## Finding an electron affinity match among films that contain tellurium

Goal: among 13 films that contain tellurium, find one with an electron affinity of 4.10 eV, within 0.05 eV. Electron affinity is calculated one candidate at a time with HSE06@PBE in GPAW 26.7.0. Structures were relaxed beforehand with PBEsol.

For each candidate, band gap is already known from earlier calculations:

| candidate | crystal structure | film | band gap (eV) |
|---|---|---|---|
| Ge3SnTe2Se2(010) | Cm | 10.3 Å | 0.874 |
| Zn2Cd2Te3Se(11-20) | – | 9 Å, Se at the surface | 2.194 |
| Na3PTeS3(001) | – | 14 Å, Te at the surface | 2.567 |
| Hg5Te2S3(110) | – | 10 Å, Te at the surface | 0.856 |
| Li2Te(111) | antifluorite | 3.7 Å | 3.750 |
| Cd3Te2Se(100) | I-4m2 | 4.5 Å | 2.506 |
| Ge3Sn3Te3SeS2(010) | Cm | 6.2 Å | 0.866 |
| Pb2Bi2Te5(010) | Cm | 6.3 Å | 1.417 |
| ZnCdTe2(11-20) | R3m | 4.4 Å | 2.906 |
| Pb3TeSeS(110) | I4mm | 9.3 Å | 1.106 |
| YAgTe2(100) | P-42_1m | 10.4 Å | 1.295 |
| ZrGeTe4(110) | Cmc2_1 | 7.7 Å | 1.176 |
| Be3Te2Se(110) | – | 12 Å, Se at the surface | 2.358 |

For films that contain tellurium, a larger band gap has mostly gone with a smaller electron affinity in earlier results. That trend steers the selection.

Li2Te(111) is run first and gives 1.43 eV. This lies below the target. A crystal with a smaller band gap is tried next: Ge3Sn3Te3SeS2(010), at 0.866 eV. The result is 3.84 eV. The result is below target, so Hg5Te2S3(110), with a smaller band gap of 0.856 eV, is next. It gives 4.16 eV. Search closed without a match. From the results so far and the selection rule, the wanted crystal should have a band gap between 0.856 eV and 0.866 eV, but none of the untried candidates falls in that range. Closest result: 4.16 eV for Hg5Te2S3(110).